### Search among crystals of space group P6_3mc for a set band gap

Which of 8 crystals of space group P6_3mc has a band gap of 1.079 eV, to within 0.080 eV? Each candidate is calculated in turn with LDA (VWN) in FLEUR. The crystal structures were relaxed beforehand with rev-vdW-DF2.

The candidates are listed below with their mean atomic mass, which is already known.

| candidate | mean atomic mass (u) |
|---|---|
| LaTeCl | 100.65 |
| PbS | 119.63 |
| SnS | 75.38 |
| PbBr2 | 122.34 |
| BiTeCl | 124.01 |
| NbTeSe | 99.83 |
| MoTeSe | 100.84 |
| SbTeCl | 94.94 |

In earlier results for crystals of space group P6_3mc, those with a higher mean atomic mass have mostly had a larger band gap. This trend, which holds for crystals of space group P6_3mc, is used to guide the choice.

The first calculation, for NbTeSe, gives a band gap of 0.000 eV. This is too low, so a crystal with a higher mean atomic mass is tried next: PbS, whose mean atomic mass is 119.63 u. It gives 0.180 eV. As the result is too low, the search moves to a higher mean atomic mass, choosing BiTeCl (124.01 u). This gives 1.076 eV. BiTeCl meets the target with 1.076 eV, after three runs.